We searched for the strain along [0001] under uniaxial stress that brought the band gap of Li8PbO6 (R-3) to 2.11 eV, to within 0.01 eV, using WC calculations in SIESTA. Only a fixed set of settings was available for the simulations: -1.6, -0.8, 0, +0.8 and +1.6 %.

The initial run was made at +0.8 % and gave 2.17 eV.
Too high, and with only one point the direction was unknown. A second run at 0 % gave 2.22 eV.
Drawing a straight line through the two latest results suggested about +1.76 %. The nearest setting, +1.6 %, gave 2.11 eV.
With that, the target of 2.11 eV was met, and the search stopped.